## CoRuSi2 (P4mm): setting the Fermi velocity by pressure

Sought here is the pressure that gives CoRuSi2 (P4mm) a Fermi velocity of 2.82 ×10⁵ m/s within 0.01 ×10⁵ m/s. The values come from PBE in Quantum ESPRESSO 7.5. At settings other than 0, 3, 6, 9 and 12 GPa, no runs can be done.

With 0 GPa as the starting point, the value is 2.72 ×10⁵ m/s. With the first run at a limit of the range and its value too low, the remaining choices all lie on one side. The run at 3 GPa yields 2.76 ×10⁵ m/s. Right direction, but short of the target. Going on to 6 GPa gives 2.79 ×10⁵ m/s. By a linear estimate, the target lies at about 9.0 GPa. Running at the nearest setting, 9 GPa, yields 2.82 ×10⁵ m/s. The target of 2.82 ×10⁵ m/s is met within the tolerance, and the search is complete after four runs.